I am looking for a crystal among 12 crystals of space group Cc whose band gap is 2.21 eV, give or take 0.09 eV. Each candidate is calculated separately with r2SCAN in VASP.

I collected the mean nearest-neighbour distance of the candidates from earlier calculations in the following table.

| candidate | mean nearest-neighbour distance (Å) |
|---|---|
| TiSiN2O | 1.71 |
| AsNO | 1.74 |
| SnSiO4 | 1.67 |
| AgHgAsS3 | 2.34 |
| YZnSiN3 | 1.86 |
| InCuTeS | 2.43 |
| Na4GeO3 | 2.07 |
| MgInSiN3 | 1.86 |
| Li2SnTe3 | 2.74 |
| Si5GeP8 | 2.24 |
| YNbCd2O6 | 2.05 |
| MgZn3O4 | 1.97 |

Earlier results for crystals of space group Cc show that those with a larger mean nearest-neighbour distance mostly have a smaller band gap. This relation guides the choice among the candidates.

1. I began with AsNO. Its band gap comes out as 3.09 eV.
2. That is too high, so the next candidate should have a larger mean nearest-neighbour distance. I chose YNbCd2O6, whose mean nearest-neighbour distance is 2.05 Å. It gives 3.10 eV.
3. The result for YNbCd2O6 moved away from the target, against the rule of thumb, so mean nearest-neighbour distance is not the only factor. I continue the search. Since the result is above the target, I picked a crystal with a larger mean nearest-neighbour distance: AgHgAsS3, at 2.34 Å. It gives 1.49 eV.
4. A straight line through the last two points gives a target mean nearest-neighbour distance of roughly 2.21 Å. Among those left, Si5GeP8 is closest at 2.24 Å, and its result is 0.79 eV.
5. Contrary to the rule, Si5GeP8 ends up further from the target. Mean nearest-neighbour distance does not decide everything, and the search goes on. Since the result is below the target, I picked a crystal with a smaller mean nearest-neighbour distance: Na4GeO3, at 2.07 Å. It gives 2.26 eV.

That matches the target of 2.21 eV, and the search ends after five runs.